Al4CO4 (Cmc2_1): adjusting share of Al replaced by Ga to reach a chosen lattice parameter c

Task for Al4CO4 (Cmc2_1): tune the share of Al replaced by Ga until the lattice parameter c hits 9.1799 Å, within 0.0100 Å. All runs use MACE-MPA-0 in MACE 0.3.16. We can run the calculations only at 0, 37.5, 50, 87.5 and 100 %.

First run at 100 %: 9.4575 Å. Since the first run already uses an extreme setting and its value is too high, the search can only move one way. 50 % is next and gives 9.3114 Å. Drawing a straight line through the last two points puts the target near 5 %. At 0 %, the nearest option, we obtain 9.1777 Å. This is within the tolerance, so the search stops here.